Sought: the pressure at which TiC (rock salt) has a phonon-limited resistivity at 300 K of 10.90 μΩ cm, within 0.08 μΩ cm. Calculations with PBEsol in the unnamed plane-wave code. Runs are possible only at 0, 3, 6 and 9 GPa.

Starting at 0 GPa, the result is 12.44 μΩ cm. The first run used the extreme setting, and its value was too high, so only settings on one side remain. Next is 6 GPa, giving 11.34 μΩ cm. By a straight line through the last two runs, the target lies at about 8.4 GPa. Run at 9 GPa, the nearest available: 10.85 μΩ cm. That matches 10.90 μΩ cm within tolerance, and the search stops here, after three runs.